### Adjusting biaxial strain in the (010) plane to set the mean nearest-neighbour distance of Y2Sc2Ga2InN7 (Imm2)

Target: mean nearest-neighbour distance of Y2Sc2Ga2InN7 (Imm2) equal to 2.2411 Å, tolerance 0.0030 Å. Variable: biaxial strain in the (010) plane. Method: MACE-MPA-0. Program: MACE. Runs are available only at the following settings: -1, 0, +1 and +2 %.

At 0 %, the calculated value is 2.2156 Å.

As stretching a crystal usually moves its atoms apart, a value that is too low indicates on which side to continue. The next run uses +1 % and yields 2.2321 Å.

Assuming a linear dependence between the last two runs gives +1.5 %. The closest setting available, +2 %, yields 2.2466 Å.

Result of the search: no suitable setting. The target value 2.2411 Å lies between the results for the neighbouring settings +1 % and +2 %. Of these, +2 % is closer, at 2.2466 Å. Interpolating linearly between them places the target near +1.6 %.